# Locating the strain along [010] under uniaxial stress at which SnS (Cmcm) attains a given transverse strain

The strain along [010] under uniaxial stress at which the transverse strain of SnS (Cmcm) attains -0.15 %, within 0.02 %, was located by means of rev-vdW-DF2 calculations in VASP. Runs are available at -1.6, -0.8, +0.8 and +1.6 % and at no other settings.

An initial calculation at -0.8 % returned 0.08 %. The current result was too high, and given that a crystal that is stretched in one direction usually shrinks across it, the appropriate next setting was +0.8 %. This run returned -0.07 %.

The last two results, joined by a straight line, point to about +1.65 %. A calculation at the nearest available setting, +1.6 %, gave -0.14 %. The result is within the tolerance, and no further runs were needed. In total the search took three runs.